Finding the share of Hf replaced by Nb that gives HfN (rock salt) a chosen density

We want to find the share of Hf replaced by Nb at which HfN (rock salt) has a density of 8.5 g/cm³, give or take 0.3 g/cm³. To do so, we run calculations with PBEsol in VASP. It helps to keep in mind that the calculations cover just 0, 25, 50, 75 and 100 %, and nothing beyond these settings.

The search opens at 25 %, with a result of 12.8 g/cm³.

That is too high, and a single run does not show which way to move, so a second run is made at 50 %. It gives 11.4 g/cm³.

Continuing in the same direction, to 100 %, gives 8.5 g/cm³, since the previous step had not gone far enough.

That result lies within the tolerance, and the search ends here, after three runs.